A target electronic permittivity among crystals that contain indium

Calculations with r2SCAN+D3(BJ) in the unnamed plane-wave code are run on 15 crystals that contain indium in turn. The aim is an electronic permittivity of 5.1. The tolerance is 0.2.

For each candidate, the band gap is already known from earlier calculations. The table shows these values.

```
candidate,structure,band gap (eV)
Ga2InP3,I-4m2,1.69
In2Ge2O7,C2/m,2.81
AlGa4InP6,R3,1.74
YScInN3,P3m1,1.54
TaNbIn2O8,P2,3.96
Al2InN3,Cmc2_1,2.80
Sc2GaInO6,R3,4.03
Sc3Ga2InN6,R3,2.27
AlGaInN3,Cc,2.17
In2O3,R-3c,1.85
InAlN2,P3m1,1.40
ScInN2,Pmn2_1,1.91
Sc3GaIn2N6,R3,2.01
Al2GaInN4,P-42m,2.42
InAlN2,P-4m2,1.58
```

For crystals that contain indium, earlier results show a trend. Where the band gap is larger, the electronic permittivity is mostly lower. The choice of candidates follows this trend.

The search begins with AlGaInN3, which gives an electronic permittivity of 5.5. Since the value is too high, the next crystal needs a larger band gap. Al2GaInN4 has a band gap of 2.42 eV. Its calculated value is 5.2. This is the crystal the search was looking for. It was found after two runs.